Among 14 crystals of space group Pm, the task is to find a crystal whose effective electron mass is 0.497 mₑ to within 0.010 mₑ. The effective electron mass is calculated with PBEsol, in Quantum ESPRESSO 7.5, candidate by candidate. Below is the minimum direct gap of each candidate, taken from earlier calculations.

| candidate | minimum direct gap (eV) |
|---|---|
| MgBe3O4 | 5.5 |
| YAl2Ga4InN8 | 1.5 |
| ScAl4Ga3N8 | 3.0 |
| Zr3Si3N8 | 1.9 |
| ZnAl2SnN4 | 0.8 |
| Mg4Te2SeS | 1.6 |
| Zn2AlGa2InO8 | 1.5 |
| ZnBe2CdO4 | 1.4 |
| Mg4TeSe2S | 1.8 |
| Si4GeSnN8 | 2.8 |
| MgZnGa2In2O8 | 1.7 |
| ScGa2InN4 | 1.3 |
| ZnCd3Te2Se2 | 0.3 |
| Mg3Zn4CdO8 | 0.9 |

Earlier results for crystals of space group Pm show that those with a larger minimum direct gap mostly have a larger effective electron mass, which guides the choice.

The search starts with YAl2Ga4InN8, which gives 0.192 mₑ. The result falls short, so a larger minimum direct gap is tried: ScAl4Ga3N8, at 3.0 eV, gives 0.265 mₑ. Below target. Next is MgBe3O4, whose minimum direct gap is larger, at 5.5 eV. It returns 0.498 mₑ. The result is close enough to the target, and the search among crystals stops here.